### Finding the share of Cl replaced by I that gives LiCl (rock salt) a chosen volume per atom

The question is which share of Cl replaced by I brings the volume per atom of LiCl (rock salt) to 16.4 Å³ within 0.5 Å³. It is answered by runs with PBEsol in GPAW 26.7.0. The available settings are limited to 0, 12.5, 50, 87.5 and 100 %.

A first calculation at 50 % yields 21.7 Å³. This is above the target. To learn which way to go, a second run is made at 87.5 %. It gives 24.8 Å³. The step went the wrong way. Next is 0 %, on the opposite side. It gives 16.3 Å³. This is within the tolerance. The search ends.